# Finding the uniaxial strain along z that sets the energy above the undeformed crystal of ZnS (wurtzite)

At which uniaxial strain along z does the energy above the undeformed crystal of ZnS (wurtzite) reach 1.4 meV/atom, within 0.4 meV/atom? We answer this with PBEsol calculations in the unnamed code. We can only run the calculations at -3, -2.4, -1.8, -1.2 and −0.6 %.

A first calculation at −3 % returns 8.4 meV/atom.
Because the energy rises as the crystal is deformed further, a result that is too high calls for a move toward −1.8 %. That run gives 3.0 meV/atom.
The change was in the right direction but too small. A run further on, at −0.6 %, gives 0.3 meV/atom.
At −1.8 % and −0.6 % the value is on opposite sides of the target. A run at −1.2 % gives 1.3 meV/atom.
The value is close enough. The search ends after four runs.